Which pressure gives Lu (hcp) the volume per atom we want

So for Lu (hcp), we're looking for the pressure where the volume per atom comes out at 26.89 Å³, within 0.04 Å³. The runs are PBE+D3, done in CP2K. Runs are possible at 0, 0.5, 1 and 1.5 GPa. That's the full list.

The first run is at 1 GPa, and it gives 27.16 Å³. So far the value is too high. We know that pressure lowers the volume per atom. So the next setting is 1.5 GPa. It gives 26.91 Å³. This one is within the tolerance. So we are finished. It took two runs.